Target: an electron affinity of 3.717 eV, within 0.070 eV, among 9 films that contain zinc. Each candidate is calculated in turn with RPBE in GPAW. All geometries come from an earlier relaxation with PBE.

The table below lists the band gap of each candidate, taken from earlier calculations.

| candidate | crystal structure | film | band gap (eV) |
|---|---|---|---|
| ZnCdO2(11-20) | P3m1 | 6.9 Å | 0.97 |
| ZnSnO3(100) | C2/m | 18.9 Å | 0.67 |
| Zn2SeS(11-20) | P3m1 | 5.9 Å | 2.55 |
| Zn2CdS3(100) | I-4m2 | 5.9 Å | 2.10 |
| Mg5Zn2O7(110) | – | 10 Å, Zn at the surface | 1.20 |
| ZnCdSe2(11-20) | R3m | 16.8 Å | 1.29 |
| ZnBeSe2(11-20) | P3m1 | 7.7 Å | 2.82 |
| ZnS(110) | zinc blende | 3.8 Å | 3.15 |
| ZnSiN2(010) | Pna2_1 | 9.5 Å | 2.47 |

Earlier results for films that contain zinc show that those with a larger band gap mostly have a smaller electron affinity. This guides the choice of candidates. Run 1: ZnCdO2(11-20), with 4.683 eV. Too high. Moving to a larger band gap, the next candidate is Zn2CdS3(100) (2.10 eV), which gives 3.722 eV. Since this crystal fits, the search stops after two runs.